We look for a crystal among 12 crystals that contain hafnium whose formation energy is -1.405 eV/atom, to within 0.070 eV/atom. Each candidate is calculated separately with SevenNet-0, using SevenNet. Previous calculations provide the mean nearest-neighbour distance of all candidates, and we summarise them in the table that follows.

```
candidate   structure  mean nearest-neighbour distance (Å)
ZrHf3WMoN6         R3                               2.2241
ZrHfGe2O6        P4mm                               2.0485
Zr2HfSn3O9       Cmmm                               2.1520
La2HfFeS6       Fm-3m                               2.4741
ZrHf2CN2        P-3m1                               2.2991
Hf2TiGeO8        P2/m                               1.9765
Ca2HfSnO6       Fm-3m                               2.2100
BaHf3O6        P4/mmm                               2.2113
ZrHfRe2Si2      P-62m                               2.5873
ZrHfSi2O8        C222                               1.8486
HfSi2GeO8          Cm                               1.7940
Hf2SnO6          Immm                               2.2053
```

For crystals that contain hafnium, earlier results indicate that the formation energy is mostly higher when the mean nearest-neighbour distance is larger. The next candidate is chosen with this in mind.

The first calculation, for ZrHfRe2Si2, gives -0.772 eV/atom.

That is too high, so a crystal with a smaller mean nearest-neighbour distance is next: La2HfFeS6, with a mean nearest-neighbour distance of 2.4741 Å. It gives -1.412 eV/atom.

The search is complete: this is the crystal we were after, found after two runs.